The aim was to find the strain along [0001] under uniaxial stress at which the volume per atom of InCuO2 (P3m1) reached 13.719 Å³, within 0.010 Å³. This was done with PET-OMAD-S calculations in UPET. The calculations were restricted to the settings 0, +1, +2 and +3 %, and no other values were accessible.

The first value obtained, at +2 %, was 13.745 Å³. At this stage the result was too high. It is known that stretching a crystal usually gives it more volume, so the search moved to +1 %. There the value was 13.674 Å³. The target of 13.719 Å³ lay between the results for +1 % and +2 %, which were neighbouring settings, but neither result was within the tolerance. The closer of the two was +2 %, with 13.745 Å³. A straight line between the two results reached the target at about +1.6 %.